# Finding the pressure that sets the volume per atom of WMoO6 (P4mm)

We seek the pressure that brings the volume per atom of WMoO6 (P4mm) to 14.1 Å³. The tolerance is 0.1 Å³. Calculations use PBE in SIESTA. Calculations are available only at 0, 3, 6 and 9 GPa.

The search begins at 0 GPa, with a result of 14.5 Å³. So far the value is too high. The next setting is 6 GPa, chosen because pressure lowers the volume per atom. It gives 13.8 Å³. A linear estimate from the last two runs gives about 3.4 GPa. We run at 3 GPa, the closest setting, and obtain 14.1 Å³. The result lies within the tolerance. The search ends after three runs.

All runs described above are listed below in order.

| pressure (GPa) | volume per atom (Å³) |
|---|---|
| 0 | 14.5 |
| 6 | 13.8 |
| 3 | 14.1 |